**Finding a match in defect formation energy among zinc vacancies**

Among 14 zinc vacancies, I looked for one with a defect formation energy of 5.7 eV, give or take 0.2 eV. Each candidate was calculated separately with PBE in Quantum ESPRESSO 7.5. Here is the outward shift of the neighbours for each candidate, taken from earlier calculations:

```json
[
  {"candidate": "Zn2Cd3SeS4", "crystal structure": "R3m", "defect": "Zn vacancy (next to 3 S and 1 Se), cell of 29 atoms", "mean outward shift of neighbours (Å)": 0.02},
  {"candidate": "ZnCdSeS", "crystal structure": "Pmm2", "defect": "Zn vacancy, cell of 31 atoms", "mean outward shift of neighbours (Å)": -0.05},
  {"candidate": "Mg3ZnO4", "crystal structure": "R-3m", "defect": "Zn vacancy, cell of 31 atoms", "mean outward shift of neighbours (Å)": 0.08},
  {"candidate": "ZnSnAs2", "crystal structure": "P3m1", "defect": "Zn vacancy, cell of 35 atoms", "mean outward shift of neighbours (Å)": -0.17},
  {"candidate": "Ti2Zn", "crystal structure": "I4/mmm", "defect": "Zn vacancy, cell of 26 atoms", "mean outward shift of neighbours (Å)": -0.01},
  {"candidate": "Zn3CdO4", "crystal structure": "P3m1", "defect": "Zn vacancy (site 1 of 3), cell of 31 atoms", "mean outward shift of neighbours (Å)": 0.20},
  {"candidate": "ZnAu", "crystal structure": "CsCl type", "defect": "Zn vacancy, cell of 31 atoms", "mean outward shift of neighbours (Å)": -0.05},
  {"candidate": "MgZn5O6", "crystal structure": "P3m1", "defect": "Zn vacancy (site 3 of 5), cell of 35 atoms", "mean outward shift of neighbours (Å)": 0.28},
  {"candidate": "MgZn3O4", "crystal structure": "Pm", "defect": "Zn vacancy (site 3 of 3), cell of 31 atoms", "mean outward shift of neighbours (Å)": 0.22},
  {"candidate": "ZnBeO2", "crystal structure": "P3m1", "defect": "Zn vacancy, cell of 35 atoms", "mean outward shift of neighbours (Å)": 0.01},
  {"candidate": "Zn5Cd", "crystal structure": "P-6m2", "defect": "Zn vacancy (site 3 of 3), cell of 23 atoms", "mean outward shift of neighbours (Å)": -0.07},
  {"candidate": "ZnO", "crystal structure": "R3m", "defect": "Zn vacancy, +1% biaxial strain in the (111) plane, cell of 31 atoms", "mean outward shift of neighbours (Å)": 0.22},
  {"candidate": "Zn6Te2Se3S", "crystal structure": "P3m1", "defect": "Zn vacancy (site 5 of 6), cell of 35 atoms", "mean outward shift of neighbours (Å)": 0.10},
  {"candidate": "MgZnO2", "crystal structure": "Pmn2_1", "defect": "Zn vacancy, +0.8% biaxial strain in the (001) plane, cell of 31 atoms", "mean outward shift of neighbours (Å)": 0.24}
]
```

Looking at earlier results for zinc vacancies, those with a larger outward shift of the neighbours tend to have a higher defect formation energy. I used that to pick candidates. The Zn vacancy in Zn2Cd3SeS4 comes first, at 3.5 eV. That's below the target. Next is the Zn vacancy in MgZn3O4, whose outward shift of the neighbours is larger at 0.22 Å, and it gives 5.6 eV. This crystal fits 5.7 eV, which means the search is over after two runs.